The question here is which of 13 point defects in crystals that contain indium has a substitution energy of 6.4 eV, within 0.1 eV. The substitution energy is calculated with PBEsol in VASP, one candidate at a time.

The table below lists the change in volume per atom of each candidate, taken from earlier calculations.

| candidate | crystal structure | defect | change in volume (%) |
|---|---|---|---|
| Al2In3As5 | Cm | P-doped, cell of 30 atoms | -0.717 |
| AlInSbP | R3m | Sn-doped, cell of 28 atoms | 1.572 |
| ScIn3N4 | P-43m | As-doped, cell of 32 atoms | 3.749 |
| GaInTe2 | R-3m | Hg-doped, cell of 28 atoms | 0.700 |
| In6SbAs5 | P3m1 | S-doped, cell of 36 atoms | 0.263 |
| Al2GaInO6 | Cm | Cd-doped, cell of 30 atoms | 4.702 |
| In3AsP2 | Pmm2 | Sb-doped, cell of 24 atoms | 1.887 |
| AlIn2As3 | I-4m2 | Se-doped, cell of 30 atoms | 1.185 |
| InCuO2 | R-3m | F-doped, cell of 28 atoms | 2.139 |
| AlGa2In3N6 | P3m1 | Cd-doped, cell of 36 atoms | 0.042 |
| In2Au3Pd6Bi | I4/mmm | Cd-doped, cell of 24 atoms | 0.745 |
| GaIn2As3 | I-4m2 | P-doped, cell of 30 atoms | -0.785 |
| MgTiIn2N4 | P-6m2 | Ge-doped, cell of 32 atoms | -2.276 |

In earlier results for point defects in crystals that contain indium, the change in volume per atom and the substitution energy mostly rise together, those with a larger change in volume per atom having a higher substitution energy. We follow this trend in choosing.

A first calculation for Cd-doped AlGa2In3N6 yields a substitution energy of 2.2 eV.

That falls short, so a crystal with a larger change in volume per atom is next. For As-doped ScIn3N4, with a change in volume per atom of 3.749 %, we find 1.3 eV.

Against expectation, As-doped ScIn3N4 moved away from the target, a reminder that the change in volume per atom is only a rough guide. Being below the target, this points to a larger change in volume per atom, so we try Cd-doped Al2GaInO6 at 4.702 %. It yields 6.4 eV.

The result agrees with 6.4 eV within the tolerance, so this is the crystal that was sought.